The question was at which biaxial strain in the (11-20) plane the density of MgGaAu2 (P6_3/mmc) reached 11.171 g/cm³, within 0.008 g/cm³. We answered it with r2SCAN calculations in VASP. The available settings were 0, +0.5, +1 and +1.5 %. No others could be used.

A first run at 0 % came out at 11.221 g/cm³.

The current value was too high. The next step followed from the fact that stretching a crystal usually lowers its density. We chose +0.5 %. It gave 11.166 g/cm³. The result was close enough to the target of 11.171 g/cm³. The search ended after two runs.